**Search over pressure for a prescribed minimum direct gap in WSe2 (R3m)**

Target: a minimum direct gap of 1.689 eV (tolerance 0.006 eV) for WSe2 (R3m), adjusted through the pressure. Method: PBE+D3(BJ), VASP 6.6.1. Within this data set, the setting takes the values 0, 1, 2 and 3 GPa only.

The first run, at 2 GPa, gives 1.737 eV. As the value is above the target and its dependence on the setting is not yet known, a further run was made at 3 GPa, yielding 1.767 eV. Drawing a straight line through the last two points places the target at about 0.4 GPa. The run at 0 GPa, the nearest available setting, gives 1.674 eV. The runs at 0 GPa and 2 GPa lie on either side of the target. The intermediate setting 1 GPa gives 1.706 eV. Between the adjacent settings 0 GPa and 1 GPa the result passes the target of 1.689 eV, but at neither setting is it within the tolerance. The best available setting is 0 GPa (1.674 eV). Interpolating linearly gives approximately 0.5 GPa.